Below, the pressure is varied for SnAs (rock salt) until its Drude plasma energy lies within 0.02 eV of 9.22 eV. The calculations were done in the unnamed code with PBEsol. Results can be looked up for the settings 0, 1.5, 3 and 4.5 GPa, but not for any intermediate setting.

The search begins with a run at 3 GPa. The result is 9.14 eV. Too low. Since one point says nothing about the direction, we make a second run at 0 GPa, which gives 8.92 eV. From a linear estimate based on the last two runs, the target should lie at about 4.1 GPa. Running at 4.5 GPa, the closest available setting, gives 9.23 eV. With this result the target of 9.22 eV is met, and the search ends.